### Search over biaxial strain in the (001) plane for a target strain normal to the plane of GaInAs2 (P-4m2)

It is to be determined at which biaxial strain in the (001) plane the strain normal to the plane of GaInAs2 (P-4m2) is 0.7 %, with a tolerance of 0.1 %. PBE calculations in GPAW are used for this. The runs are limited to -1.5, -0.75, +0.75 and +1.5 %, and no other settings can be calculated.

A first run was made at +1.5 %, giving −1.5 %. It is known that a crystal that is stretched in a plane usually gets thinner across it. As the current value is too low, +0.75 % is chosen for the next run, and a value of −0.7 % is obtained. Drawing a straight line through the last two results gives about −0.56 % for the target. At −0.75 %, the nearest setting available, 0.7 % was found. The value is accepted, since it falls within the tolerance of the target. The search ends after three runs.